### Matching a required density of Co3Ru2Si10 (R-3m) through the pressure

I wanted to know at which pressure the density of Co3Ru2Si10 (R-3m) would come to 5.511 g/cm³, within 0.010 g/cm³. This was worked out with r2SCAN calculations in VASP. For this question, the available settings were 0, 2.5, 5 and 10 GPa, and each run used one of these values.

The first setting tried was 0 GPa, and the result was 5.444 g/cm³. At this point the value was too low. From physics, pressure raises the density. Following this, 2.5 GPa was run next and gave 5.513 g/cm³. As this was close enough to 5.511 g/cm³, the search was finished. Interpolating between the runs, exactly 5.511 g/cm³ would have been reached at about 2.43 GPa.